Runs with PBEsol in the unnamed plane-wave code search for the biaxial strain in the (001) plane that brings the band gap of SiGeSn2O8 (P2/m) to 1.593 eV, within 0.030 eV. Runs are possible only at -3, -2, -1 and 0 %.

Run one: 0 %, giving 1.458 eV. Already at an end of the range, the first run gave a value that is too low. That leaves settings on one side only. Next is -2 %, which gives 1.758 eV. The last two results, joined by a straight line, point to about -0.9 %. At -1 %, the closest setting, the value is 1.589 eV. That is within the tolerance of the target, so the search ends.